# Which of the crystals of space group Imm2 that contain carbon reaches the wanted longitudinal speed of sound

The question here is which of 11 crystals of space group Imm2 that contain carbon has a longitudinal speed of sound of 6.776 km/s, within 0.100 km/s. The longitudinal speed of sound was calculated with PET-OMat-S in UPET, for one candidate at a time. The following table lists the mean nearest-neighbour distance of each candidate, taken from earlier calculations.

| candidate | mean nearest-neighbour distance (Å) |
|---|---|
| Hf3Nb2C2N3 | 2.256 |
| Ta2SeC | 2.375 |
| Ge2Sn5C3 | 2.306 |
| MoSi2C3 | 1.911 |
| Hf2MoCN2 | 2.202 |
| GeSn3C2 | 2.292 |
| Si5GeC4 | 1.953 |
| TaNbMoC3 | 2.199 |
| SiGe8C | 2.355 |
| TaNb2CN2 | 2.181 |
| Ge2Pb5C3 | 2.426 |

For crystals of space group Imm2 that contain carbon, earlier results indicate that the longitudinal speed of sound is mostly lower where the mean nearest-neighbour distance is larger. The choice of candidates follows this trend. The first candidate is Ge2Sn5C3, whose longitudinal speed of sound comes out as 4.638 km/s. Too low a value calls for a smaller mean nearest-neighbour distance. The next candidate is TaNbMoC3, at 2.199 Å, and it gives 7.256 km/s. The linear estimate based on the last two results is a mean nearest-neighbour distance of about 2.219 Å. We therefore calculated Hf2MoCN2, whose mean nearest-neighbour distance of 2.202 Å is the closest among those left, and obtained 6.083 km/s. After three runs, the search was stopped without a match. Read together with the selection rule, the computed values point to a mean nearest-neighbour distance between 2.199 Å and 2.202 Å, but none of the remaining candidates lies in that range. Of all results, that of TaNbMoC3 came closest, at 7.256 km/s.